Aim: find which of 15 crystals of four elements has a formation energy of −1.99 eV/atom, within 0.10 eV/atom. The formation energy is calculated with PBEsol+D3(BJ) in VASP 6.6.1, one candidate at a time. The mean nearest-neighbour distance of every candidate is known from earlier calculations:

| candidate | mean nearest-neighbour distance (Å) |
|---|---|
| Al2In2SbAs3 (Pm) | 2.5000 |
| SiGeSn2O8 (Immm) | 1.8598 |
| Al2In2BiAs3 (Pm) | 2.5090 |
| GaInSbP (Pmm2) | 2.4908 |
| ZnCdAsCl (R3m) | 2.4513 |
| Al2In4As5P (P3m1) | 2.4973 |
| In3AgP2Te2 (P-4m2) | 2.5992 |
| MgCdHgSe3 (P3m1) | 2.5823 |
| BiSbTe2Se (C2/m) | 2.9646 |
| MgIn4CdO8 (F-43m) | 2.1188 |
| Al2In4Sb5P (P3m1) | 2.6432 |
| BiSbTe2Se (R3m) | 2.9855 |
| Cd4TeSe2S (P-42m) | 2.5779 |
| LaAl2SbO6 (P4/mmm) | 2.0083 |
| Mg3ZnSi2O8 (R-3m) | 1.7760 |

For crystals of four elements, earlier results link mean nearest-neighbour distance and formation energy. A larger mean nearest-neighbour distance mostly comes with a higher formation energy. The choice below follows this. The search starts with MgIn4CdO8. Result: −1.78 eV/atom. Too high. So the next candidate has a smaller mean nearest-neighbour distance. This is SiGeSn2O8, at 1.8598 Å. Result: −2.05 eV/atom. This is the crystal we were looking for. No further candidate is needed.